The question is which of 11 crystals that contain gallium has an effective electron mass of 0.324 mₑ, within 0.010 mₑ. The effective electron mass is calculated with PBEsol in CP2K 2026.2, one candidate at a time.

Earlier calculations give the minimum direct gap for each candidate, as shown below.

| candidate | structure | minimum direct gap (eV) |
|---|---|---|
| Al2GaBN4 | I-42m | 3.00 |
| Al2Ga2InAs5 | Cm | 0.53 |
| ScAl2GaSe6 | R3 | 0.85 |
| ScGaIn4N6 | C2/m | 0.41 |
| LiGaS2 | I-42d | 2.86 |
| Al4GaSb5 | I-4 | 1.01 |
| Al2GaInO6 | P-3m1 | 2.57 |
| AlGa4Sb5 | I-4 | 0.33 |
| Al5GaP3N3 | Cm | 0.36 |
| LaYGa2O6 | P4/mmm | 3.39 |
| Al6GaAs6P | Imm2 | 1.35 |

In earlier results for crystals that contain gallium, the minimum direct gap and the effective electron mass mostly rise together, and this relation guided which candidate came next.

1. The search begins with Al2Ga2InAs5, which gives 0.039 mₑ.
2. The result lies below the target, and the search moves to a larger minimum direct gap. For LiGaS2 (2.86 eV) the calculation yields 0.325 mₑ.

This crystal is therefore the one that was sought, and the search ended there.